# Determination of the biaxial strain in the (001) plane at which ZrHf3O8 (P-42m) attains a prescribed volume per atom

This problem asks for the biaxial strain in the (001) plane that brings the volume per atom of ZrHf3O8 (P-42m) to 11.23 Å³, within 0.02 Å³. Each run is a PBE calculation in the unnamed code. Calculations can be carried out only at the following settings: -2.25, -1.5, -0.75 and 0 %.

The initial calculation at 0 % yields 11.44 Å³.

With the value too high, the choice of the next setting follows from physics: stretching a crystal usually gives it more volume. The run at -1.5 % gives 11.18 Å³.

The runs at -1.5 % and 0 % lie on either side of the target. The next run, at -0.75 %, gives 11.30 Å³.

The target of 11.23 Å³ lies between the results for -1.5 % and -0.75 %, which are neighbouring settings, but neither result is within the tolerance. The closer of the two is -1.5 %, with 11.18 Å³. A straight line between the two results reaches the target at about -1.19 %.

For reference, all runs are collected in the following table in the sequence in which they were made.

| strain (%) | volume per atom (Å³) |
|---|---|
| 0 | 11.44 |
| -1.5 | 11.18 |
| -0.75 | 11.30 |